This section describes a search for the strain along [100] under uniaxial stress that brings the volume per atom of SiS2 (Ibam) to 22.96 Å³, with a tolerance of 0.01 Å³. All runs use PBEsol+D3 in GPAW. The available settings are limited to 0, +1.2, +2.4 and +3.6 %, and no runs are possible at other values.

A first calculation at 0 % yields 22.80 Å³.

So far the result is too low. It is known that stretching a crystal usually gives it more volume. The search is therefore moved to +1.2 %, and 22.84 Å³ is obtained.

To continue the change that moved the value toward the target, the next run is placed at +2.4 %. The result is 22.90 Å³.

The last two runs are joined by a straight line, which meets the target at roughly +3.6 %. A run at +3.6 %, the nearest available setting, yields 22.96 Å³.

This is within the tolerance around the target of 22.96 Å³, and the search is ended after four runs.